Solving for the biaxial strain in the (001) plane at which Sc3In2N5 (I4/mmm) reaches a target volume per atom

At which biaxial strain in the (001) plane does the volume per atom of Sc3In2N5 (I4/mmm) come to 12.089 Å³, within 0.020 Å³? We answer this with PBEsol calculations in VASP 6.6.1. The available settings are 0, +1, +2 and +3 %. No others can be used.

First run: at +3 %, the value is 12.238 Å³. The value so far is too high. We know that stretching a crystal usually gives it more volume. The next setting is therefore +1 %. It gives 11.936 Å³. A linear estimate puts the target at about +2.0 %. The closest setting we can use is +2 %. This yields 12.085 Å³. This is within the tolerance. The search ends.

The table lists every run described above, in the order in which it was made.

```
strain (%),volume per atom (Å³)
3,12.238
1,11.936
2,12.085
```